## Screening crystals of space group Pmmm for a given mean nearest-neighbour distance

This section looks for a crystal among 9 crystals of space group Pmmm whose mean nearest-neighbour distance is 2.443 Å, give or take 0.010 Å. Candidates are calculated one by one with PBEsol in VASP. The candidates and their known mean atomic mass are as follows.

<table>
<tr><th>candidate</th><th>mean atomic mass (u)</th></tr>
<tr><td>HfPtSi2</td><td>107</td></tr>
<tr><td>KNaTaNbO6</td><td>43</td></tr>
<tr><td>TiNbCu2</td><td>67</td></tr>
<tr><td>Ti2CdPb</td><td>104</td></tr>
<tr><td>TiAl4CoNi2</td><td>42</td></tr>
<tr><td>Fe3Co3Ni2</td><td>58</td></tr>
<tr><td>Hg4TeSeS2</td><td>134</td></tr>
<tr><td>Ti2TaVSi4</td><td>55</td></tr>
<tr><td>Fe2CoAu</td><td>92</td></tr>
</table>

Earlier results for crystals of space group Pmmm show that those with a higher mean atomic mass mostly have a larger mean nearest-neighbour distance, which helps guide the choice here.

The first candidate is Hg4TeSeS2, with a mean nearest-neighbour distance of 2.789 Å. With the result above the target, we try Fe2CoAu, whose mean atomic mass of 92 u is lower. Its result is 2.447 Å. So this crystal is the one sought, found in two runs.